**Screening crystals of space group P-4m2 for a given Debye temperature**

The question is which of 11 crystals of space group P-4m2 has a Debye temperature of 450.16 K, within 20.00 K. The Debye temperature was calculated for one candidate at a time, with MACE-MPA-0+D3(BJ) in MACE.

From earlier calculations, the volume per atom is already available for all candidates:

| candidate | volume per atom (Å³) |
|---|---|
| GaIn3As2P2 | 25.732 |
| GeSiC2 | 11.193 |
| GaInSb2 | 31.631 |
| LiInSe2 | 25.425 |
| GaInAs2 | 25.848 |
| Al3BP2N2 | 12.722 |
| GaAlAs2 | 22.855 |
| GaAlSb2 | 28.801 |
| InAlSb2 | 31.634 |
| Al2GaInN4 | 11.779 |
| InAgSe2 | 27.826 |

Among crystals of space group P-4m2, a larger volume per atom has generally gone together with a lower Debye temperature in earlier results. The selection here is guided accordingly.

Starting with GaIn3As2P2, the result is 256.95 K. Since the result is below the target, I chose a crystal with a smaller volume per atom, namely Al3BP2N2 (12.722 Å³), which gave 698.16 K. Since the result is above the target, I chose a crystal with a larger volume per atom, namely GaAlAs2 (22.855 Å³), which gave 330.92 K. I have to report that the search did not turn up the crystal. From the data collected so far, and following the selection rule, its volume per atom ought to lie between 12.722 Å³ and 22.855 Å³. No candidate that has not yet been tried sits in that window. For reference, the closest result was 330.92 K for GaAlAs2.